Here is the search for a density of 5.6 g/cm³, within 0.1 g/cm³, among 15 crystals of space group P3m1. Each candidate was calculated in turn with LDA in CP2K 2026.2.

For guidance I had the mean atomic mass of all candidates already, as in this table.

| candidate | mean atomic mass (u) |
|---|---|
| AlGaB2N4 | 21.79 |
| MgCdHgS3 | 72.25 |
| ScGe2SbTe5 | 105.55 |
| Mg2Zn2TeS3 | 50.39 |
| HgPbTe2 | 165.75 |
| AlGaBN3 | 24.92 |
| Ge2C | 52.42 |
| CoNi3SiGe | 55.95 |
| Al3Ga5As5P3 | 56.07 |
| In8Se7S | 93.96 |
| CaSn2BiAs | 112.28 |
| SiGe8C7 | 43.33 |
| CdPbI4 | 137.87 |
| Ga2InBiAs2 | 102.18 |
| GaIn3N4 | 58.78 |

For crystals of space group P3m1, previous results suggest that the mean atomic mass and the density mostly rise together. Candidates with a higher mean atomic mass should therefore have a higher density, and I chose on that basis. Starting with Al3Ga5As5P3, I got a density of 4.4 g/cm³. With the result too low, In8Se7S came next because of its higher mean atomic mass (93.96 u). It gave 5.6 g/cm³. That puts it within the tolerance, so I stopped the search with this crystal.